## Setting the lattice parameter a of HfW3Mo2N6 (P-3m1) by pressure

The aim is the pressure at which the lattice parameter a of HfW3Mo2N6 (P-3m1) comes to 2.8305 Å, within 0.0020 Å. The runs use LDA in SIESTA. The accessible settings are limited to 0, 4, 8 and 16 GPa.

A first calculation at 0 GPa returns 2.8408 Å.

It is known that pressure usually shortens the lattice parameters. The value so far is too high, so the search continues with 8 GPa, which yields 2.8195 Å.

The linear estimate from the last two runs is about 3.9 GPa. The closest setting available is 4 GPa, which gives 2.8298 Å.

This matches the target within the tolerance. The search ends here, after three runs.